Search over share of Ag replaced by Pd for a target mean nearest-neighbour distance in Ag (fcc)

Sought here is the share of Ag replaced by Pd that gives Ag (fcc) a mean nearest-neighbour distance of 2.9180 Å within 0.0090 Å. The values come from MACE-MPA-0 in MACE. Sampling is restricted to 0, 25, 50, 75 and 100 %, with nothing in between.

With 25 % as the starting point, the value is 2.8997 Å.

With the value below target and no direction yet known, a run at 0 % follows and yields 2.9427 Å.

Neither 0 % nor 25 % hits the target of 2.9180 Å within the tolerance, although the two neighbouring settings bracket it. With 2.8997 Å, 25 % comes closest. On a straight line between their results, the target falls at about 14 %.